Using SevenNet-0 in SevenNet 0.13.0, we vary the biaxial strain in the (100) plane for NiPtIr2Si4 (Pm) until its volume per atom comes to 13.99 Å³, within 0.02 Å³. Only the settings -3, -2, -1 and 0 % are available for runs.

At −1 %, the first result is 14.14 Å³.

Because stretching a crystal usually gives it more volume, a value that is too high calls for −2 % next. This run gives 14.00 Å³. That is within the tolerance, which ends the search after two runs.